### Which of the crystals that contain niobium has the wanted density of states near the Fermi level?

We search 8 crystals that contain niobium for a crystal whose density of states near the Fermi level is 0.47 states/eV per atom to within 0.01 states/eV per atom. Each candidate is calculated separately with SCAN, using VASP. All calculations start from structures previously relaxed with rev-vdW-DF2. The mean atomic mass of each candidate is already known and is listed below.

```
candidate  structure  mean atomic mass (u)
NbMoSnSe6       P3m1                 86.82
NbWS4          P-6m2                 67.50
NbWTe4            Cm                131.19
NbWTe2Se2      P-6m2                114.98
NbWSe4            Cm                 98.77
NbSnS4          C2/m                 56.64
NbWSeS3         P3m1                 75.32
NbWS4             Cm                 67.50
```

Among crystals that contain niobium, a higher mean atomic mass has mostly gone with a higher density of states near the Fermi level in earlier results. This guides which candidate to try next. First, NbWTe4 is calculated, with a result of 0.49 states/eV per atom. The result is too high. Going to a lower mean atomic mass leads us to NbWSe4 (mean atomic mass 98.77 u), with a result of 0.46 states/eV per atom. This crystal meets the target within the tolerance, and no further candidates need to be checked.